**Minimum direct gap of MgZnCdO3 (Cm) as a function of pressure**

The question is this. At what pressure does the minimum direct gap of MgZnCdO3 (Cm) reach 0.88 eV, within 0.01 eV? We answer it with PBEsol calculations in VASP 6.6.1. Runs are only possible at 0, 4, 8 and 12 GPa.

At 0 GPa, the starting point, the value is 0.80 eV. Starting at an extreme setting gave a value that was too low. Only one direction is now open. The next run uses 4 GPa and returns 0.84 eV. A straight line through the last two runs reaches the target at about 8.0 GPa. The nearest setting available is 8 GPa. It gives 0.88 eV. That is close enough to 0.88 eV. The search stops after three runs.